We look for the strain along [110] under uniaxial stress at which the density of ZrSO (P4/nmm) reaches 5.83 g/cm³ within 0.01 g/cm³, and answer this with PBEsol calculations in the unnamed code. Only the settings -3, -2, -1 and 0 % are open to calculation.

At 0 %, the first run yields 5.74 g/cm³. So far the result is too low, and stretching a crystal usually lowers its density. The search therefore continues with -1 % and obtains 5.77 g/cm³. Drawing a straight line through the last two results, we expect the target at about -3.0 %. The nearest setting, -3 %, yields 5.83 g/cm³. This lies within the tolerance of the target, so the search ends.